Search over biaxial strain in the (001) plane for the minimum direct gap of HfO2 (Pca2_1)

At which biaxial strain in the (001) plane does HfO2 (Pca2_1) have a minimum direct gap of 4.63 eV? Tolerance 0.01 eV. Runs use PBE in VASP 6.6.1. We can compute at -2, -1, 0, +1 and +2 % and at no other settings.

At 0 % the value is 4.58 eV. Too low. One run does not show which way to go. Second run at -1 %: 4.55 eV. From a straight line through the last two results: about +1.7 %. Nearest setting, +2 %, gives 4.63 eV. This meets the target of 4.63 eV. Done after three runs.